### Finding the biaxial strain in the (0001) plane that gives Al2AsP (R3m) the wanted mean nearest-neighbour distance

So here's the problem: for Al2AsP (R3m), what biaxial strain in the (0001) plane gives a mean nearest-neighbour distance of 2.3889 Å, to within 0.0010 Å? We'll work it out with SevenNet-l3i5 calculations in SevenNet. We can only run the calculation at a fixed set of settings, namely -3, -2, -1 and 0 %.

The first run, at 0 %, gives 2.4069 Å. The current value is too high. It is known that stretching a crystal usually moves its atoms apart. Following that, the next setting is −1 %, with a result of 2.3981 Å. Using a straight line through the two latest runs, we'd expect the target at about −2.0 %. We run the nearest setting, −2 %, and get 2.3887 Å. Since this is within the tolerance of the target value, there is no need for another run.